This entry records a search for the biaxial strain in the (0001) plane at which Al2AsP (R3m) attains a minimum direct gap of 2.603 eV to within 0.030 eV, using G0W0@PBE in VASP 6.6.1. Atomic positions and cells were taken from a prior relaxation with PBEsol. Calculations for this entry are available only at 0, +1.2, +2.4 and +3.6 %.

Starting at 0 %, the calculation gives 2.964 eV. Too high at the extreme setting, so the next run moves inward. At +1.2 % the result is 2.889 eV. The last step went the right way but not far enough, so the next run is at +2.4 %, further on, and gives 2.585 eV. This meets the target of 2.603 eV within the tolerance, and the search is complete. By interpolation, a setting of about +2.33 % would give exactly 2.603 eV.